**Crystals that contain aluminium screened for a prescribed volume per atom**

Among 11 crystals that contain aluminium, the one with a volume per atom of 14.28 Å³, within 0.40 Å³, is sought. The volume per atom is calculated with PBE in VASP for one candidate at a time.

Before the search, the mean atomic mass of each candidate is already available, as shown in the following table.

| candidate | mean atomic mass (u) |
|---|---|
| NbAl2N3 (P-6m2) | 31.48 |
| Al2BAs2 (P4/mmm) | 42.92 |
| Ti3Al2 (P6/mmm) | 39.51 |
| AlH (R-3m) | 13.99 |
| LaAlH6 (R-3m) | 21.49 |
| ScAl3 (I4/mmm) | 31.48 |
| AlClF2 (I4/mmm) | 25.11 |
| TiAl2N3 (P3m1) | 23.98 |
| Al5P2 (P6/mmm) | 28.12 |
| Ta3BeAl (Pm-3m) | 115.77 |
| Zr11Al6Si6 (Amm2) | 57.99 |

Among crystals that contain aluminium, earlier results show that the volume per atom is mostly larger where the mean atomic mass is higher. The candidates are chosen with this in mind.

A first calculation is made for LaAlH6, yielding 9.70 Å³. The last result falls short of the target. A candidate with a higher mean atomic mass is therefore calculated: Al2BAs2 (42.92 u), which yields 18.08 Å³. A lower mean atomic mass is sought in the next candidate because the last result lies above the target. This leads to AlClF2, with 25.11 u, which gives 18.00 Å³. This result is above the target, so a crystal with a lower mean atomic mass is taken next: TiAl2N3, whose mean atomic mass is 23.98 u. It gives 11.21 Å³. The search was ended at this stage. According to the guiding rule and the values computed so far, a mean atomic mass between 23.98 u and 25.11 u would be required. None of the untried candidates has a mean atomic mass in that range. The closest value, 11.21 Å³, was obtained for TiAl2N3.